### Minimum direct gap across crystals of four elements: progress toward a match

Which of 14 crystals of four elements has a minimum direct gap of 6.0 eV, within 0.2 eV? To answer this, we calculated the minimum direct gap of the candidates one at a time, with r2SCAN in GPAW.

Below, each candidate appears with its mean atomic mass, which was available from the outset.

\begin{tabular}{lr}
\hline
candidate & mean atomic mass (u) \\
\hline
CaMgNF (I-4m2) & 24 \\
Ca2GaCuTe4 (I-42m) & 90 \\
SrAl2B2O7 (R32) & 23 \\
Y2Sc2InN5 (Immm) & 45 \\
CaMgSi2O6 (C2/c) & 22 \\
AlGaInP3 (P3m1) & 51 \\
Hf2NbIrO8 (Cmm2) & 64 \\
KSeCN (Pbcm) & 36 \\
SrCaTi2O6 (Amm2) & 32 \\
ZrHfTiO6 (Imm2) & 46 \\
Rb2AgSbCl6 (Fm-3m) & 61 \\
AlCuMo2O8 (P2) & 34 \\
ZrHfSi2O8 (P2) & 38 \\
Cd2SiH2O5 (Imm2) & 33 \\
\hline
\end{tabular}

Since earlier work on crystals of four elements found that a higher mean atomic mass usually accompanies a smaller minimum direct gap, the candidates were chosen with this in mind. The first candidate was SrCaTi2O6, whose minimum direct gap came out as 2.9 eV. As that fell short of the target, CaMgSi2O6 followed, a crystal with a lower mean atomic mass (22 u), and it gave 6.0 eV. The search therefore stopped with this crystal as the one being looked for.